The question here is at which pressure the density of AlCo2CuO4 (C2/m) reaches 5.677 g/cm³, within 0.020 g/cm³. We answer it with PBE calculations in VASP. The available settings are limited to 0, 3, 6 and 12 GPa.

At 0 GPa, the first calculation yields 5.499 g/cm³.

Our current value is too low, and pressure raises the density. The search therefore moves to 6 GPa, which gives 5.686 g/cm³.

That is within the tolerance, so the search ends here.

Between the runs, the value would pass exactly 5.677 g/cm³ at about 5.71 GPa, judging by interpolation.